Among 10 crystals of three elements, a crystal with a density of 5.468 g/cm³ is sought, within a tolerance of 0.100 g/cm³. Each candidate is calculated in turn, with PBE in VASP 6.6.1.

The following table gives the known mean atomic mass of each candidate.

| candidate | structure | mean atomic mass (u) |
|---|---|---|
| La2Se2S | P-6m2 | 94 |
| ZnCd2Te3 | P3m1 | 112 |
| LaMnSi2 | Cmcm | 63 |
| MnZn2Cu | P4/mmm | 62 |
| Li3InO2 | R-3m | 28 |
| CoRuSi4 | P4/mmm | 45 |
| TaCoSb | half-Heusler | 121 |
| B4As3N | R3m | 35 |
| SiPbO4 | P2_1 | 50 |
| ZrV2N3 | I4/mmm | 39 |

Among crystals of three elements, a higher mean atomic mass has in earlier results mostly gone with a higher density, and the selection is made accordingly.

The first calculation, for LaMnSi2, yielded 5.594 g/cm³. Too high. Following the rule of thumb, MnZn2Cu was chosen next for its lower mean atomic mass of 62 u, and it gave 7.804 g/cm³. Against expectation, MnZn2Cu gave a result further from the target. The mean atomic mass does not account for everything, and the search goes on. As the value is too high, the search moved to a lower mean atomic mass, choosing Li3InO2 (28 u). The calculation gave 2.951 g/cm³. A linear estimate from the last two results placed the target at a mean atomic mass of about 46 u. The nearest candidate left was CoRuSi4 (45 u), which gave 5.420 g/cm³. This identifies the crystal in question, and no further candidates were examined.